This section searches for the share of P replaced by As that brings the lattice parameter b of Al5InP6 (Cm) to 12.1105 Å, within 0.0200 Å. All runs use PBEsol in VASP 6.6.1. We can only run the calculations at 0, 33.3, 50, 83.3 and 100 %.

The search starts at 0 %, where the result is 11.7411 Å. I start at one end of the range, and the result falls short. This leaves settings on one side only. With 50 %, the value becomes 11.9618 Å. Drawing a straight line through the last two results, we place the target at about 84 %. At 83.3 %, the nearest setting we can use, the result is 12.1073 Å. This meets the target of 12.1105 Å within the tolerance, and the search finishes after three runs.